Which of the crystals of space group Cmcm has the wanted minimum direct gap

The target was a minimum direct gap of 1.51 eV, within 0.20 eV, and the candidates were 9 crystals of space group Cmcm. I calculated them one at a time with PBE in CP2K 2026.2. The geometries came from an earlier relaxation with PBEsol.

The table below gives the known mean atomic mass of each candidate.

```
candidate  mean atomic mass (u)
CdBiClO2                  77.77
CuH2ClO                   23.40
TaAgO3                    67.36
Li2SO4                    15.71
NaY2CuS4                  49.07
Li2SeO4                   22.41
NaBF4                     18.30
SrBiBrO2                  81.70
Li2TeO4                   29.35
```

For crystals of space group Cmcm, a higher mean atomic mass had mostly gone with a smaller minimum direct gap in earlier results. I chose candidates with that in mind.

The first candidate was Li2SO4, and its minimum direct gap came out as 6.57 eV. Too high, so I moved to a higher mean atomic mass and tried TaAgO3, whose mean atomic mass is 67.36 u. The result was 1.86 eV. A linear estimate from the previous two results put the target at a mean atomic mass near 71.20 u. Next was CdBiClO2, whose mean atomic mass of 77.77 u was the closest left, and it came out at 1.60 eV. That matched the target of 1.51 eV within the tolerance, which made this crystal the answer.